This part records a search among 11 crystals that contain strontium for a Young's modulus of 99.33 GPa, within 9.00 GPa. Each candidate was calculated on its own with PET-MAD-S 1.6+D3(BJ) in UPET. Each candidate's volume per atom is known from earlier calculations and is given in the following table.

| candidate | volume per atom (Å³) |
|---|---|
| BaSrBi (Imm2) | 40.99 |
| BaSr3F8 (R-3m) | 16.93 |
| Sr2InSbN4 (C2/m) | 14.26 |
| SrS (rock salt) | 27.21 |
| BaSrCa2N2Cl2 (R3m) | 21.62 |
| Ba7SrZn4S12 (Pm) | 25.91 |
| SrTiO3 (cubic perovskite) | 11.80 |
| SrCaI2F2 (R-3m) | 27.44 |
| SrF2 (fluorite) | 16.06 |
| Sr2TaInN4 (C2/m) | 13.87 |
| Rb4SrSe2F2 (P4/mmm) | 42.70 |

Among crystals that contain strontium, the earlier calculations mostly pair a larger volume per atom with a lower Young's modulus. I applied this rule only to crystals that contain strontium when choosing the next candidate.

The search began with BaSrCa2N2Cl2, which gave a Young's modulus of 89.42 GPa. Too low. I picked BaSr3F8 next, with a smaller volume per atom of 16.93 Å³, and obtained 84.87 GPa. The result for BaSr3F8 moved away from the target, against the rule of thumb, so the volume per atom is not all that counts here. I carried on with the search regardless. To bring the value up, I turned to a crystal with a smaller volume per atom. That was SrF2, at 16.06 Å³, which gave 96.50 GPa. This crystal is the one I was looking for, so the search ends here.